### Which value of the biaxial strain in the (001) plane gives TiO2 (C2/m) the wanted mean nearest-neighbour distance

Using Buckingham in LAMMPS, we searched for the biaxial strain in the (001) plane at which TiO2 (C2/m) has a mean nearest-neighbour distance of 1.900 Å, within 0.001 Å. Only -1.6, -0.8, 0, +0.8 and +1.6 % are available as settings for the runs.

We started at 0 %. This gives 1.885 Å. The current result is too low. Because stretching a crystal usually moves its atoms apart, the search moved to +0.8 %, which gave 1.892 Å. A straight line through the last two runs reaches the target at about +1.71 %. The nearest available setting is +1.6 %, which gives 1.899 Å. The target was 1.900 Å, and this result is within the tolerance. The search ended after three runs.